This search seeks the biaxial strain in the (110) plane for which the in-plane stress of Te (Pm-3m) equals 0.66 GPa within 0.07 GPa. All runs are PBEsol calculations in GPAW. Only the settings -1.5, -0.75, +0.75 and +1.5 % are available for calculation.

Run 1 is at -1.5 % and gives -1.25 GPa.

The last result was too low. The relevant physical fact is that more stretching needs more tensile stress. Accordingly, -0.75 % was chosen next. This run gave -0.66 GPa.

From a straight line through the last two results, the target lies at about +0.93 %. The next run is at +0.75 % and gives 0.52 GPa.

The last step went the right way but not far enough. The next run, further on at +1.5 %, gives 0.70 GPa.

This is within the tolerance. The search is complete.